# Finding a target density among crystals that contain copper

Goal: a density of 12.4 g/cm³, within 0.2 g/cm³. Candidates: 10 crystals that contain copper. Method: MACE-MPA-0 in MACE 0.3.16, one candidate per run. Each candidate has a known mean atomic mass, as follows:

```json
[
  {"candidate": "Cu2AgSn (Heusler)", "mean atomic mass (u)": 88.42},
  {"candidate": "NiCu2Pt (F-43m)", "mean atomic mass (u)": 95.22},
  {"candidate": "Cu2GeO2 (C2/c)", "mean atomic mass (u)": 46.34},
  {"candidate": "CuBC4N4 (P-43m)", "mean atomic mass (u)": 17.84},
  {"candidate": "CoCu2 (I4/mmm)", "mean atomic mass (u)": 62.01},
  {"candidate": "Al5Ni4Cu (P-6m2)", "mean atomic mass (u)": 43.32},
  {"candidate": "ZnCuO2 (P-6m2)", "mean atomic mass (u)": 40.23},
  {"candidate": "TiCu2W (P4/mmm)", "mean atomic mass (u)": 89.70},
  {"candidate": "ZrTiCu2 (P4mm)", "mean atomic mass (u)": 66.55},
  {"candidate": "RbMnCuN2 (P-4m2)", "mean atomic mass (u)": 46.39}
]
```

In crystals that contain copper, mean atomic mass and density mostly rise together: a higher mean atomic mass goes with a higher density. Earlier results show this, and we use it here. First candidate: Cu2AgSn. Result: 9.1 g/cm³. Too low. We move to a higher mean atomic mass and pick NiCu2Pt, whose mean atomic mass is 95.22 u. This gives 12.3 g/cm³. So this is the crystal we were looking for.